Here we search for the share of B replaced by C that gives Ta2B (I4/mcm) a lattice parameter c of 5.05 Å, within 0.01 Å. Each run is a calculation with MACE-MPA-0 in MACE 0.3.16. We can only run the calculations at the following settings: 0, 25, 50, 75 and 100 %. Values in between are not available.

We start at 75 % and get 5.10 Å. That is too high, and one run alone does not tell us which way to go, so we make a second run at 100 %. It gives 5.12 Å. We went the wrong way with the last step, so we switch to the other side and run at 25 %. This gives 5.02 Å. The linear estimate from the last two runs is about 48 %. The closest setting we can use is 50 %, which gives 5.05 Å. This result is within the tolerance, and we are done after four runs.